There are 11 crystals of four elements to choose from. We want one with a minimum direct gap of 0.69 eV, give or take 0.09 eV. Each candidate is calculated in turn with PBEsol in GPAW 26.7.0. The volume per atom of every candidate is already known from earlier calculations. Here they are.

```
candidate           volume per atom (Å³)
ZrTiGe2O6 (P4mm)                   12.97
RbKZn2F6 (P4/mmm)                  13.57
MgZnPbS3 (P3m1)                    19.37
Hf2NiPtSn2 (R3m)                   19.69
Mg4TeSeS2 (Cmmm)                   20.26
CuAgB2H8 (P3m1)                     8.93
ZnSnSeS (P3m1)                     24.94
HfZn4SiO8 (I-4)                    12.42
HfAl2PbO6 (P4/mmm)                 10.16
RbKSn2O3 (R-3m)                    21.89
AlCuMo2O8 (P2)                     10.22
```

For crystals of four elements, earlier results point one way. When the volume per atom is larger, the minimum direct gap is mostly smaller. That helps decide which candidate to try.

For RbKSn2O3, the first candidate, the minimum direct gap is 0.89 eV. That is too high. So the next crystal should have a larger volume per atom. We pick ZnSnSeS, with 24.94 Å³. It gives 0.62 eV. The result is within the tolerance of the target value. This crystal is the answer.